Target: a band gap of 0.11 eV for MoTe2 (P6_3/mmc), within 0.01 eV, reached by adjusting the uniaxial strain along x. Each run is a PBEsol calculation in the unnamed code. No settings other than -3, -2.4, -1.8 and 0 % are available for runs.

First, 0 % is tried, giving 0.33 eV.

The result from the first run, made at one end of the settings, is too high. The search is thus confined to one side, and -1.8 % follows. The value obtained is 0.27 eV.

The last change moved toward the target without reaching it. At -3 %, further along, 0.11 eV is obtained.

This is close enough to the target. The search was completed in three runs.

All runs described above are listed below in the order in which they were made.

```
strain (%)  band gap (eV)
0                    0.33
-1.8                 0.27
-3                   0.11
```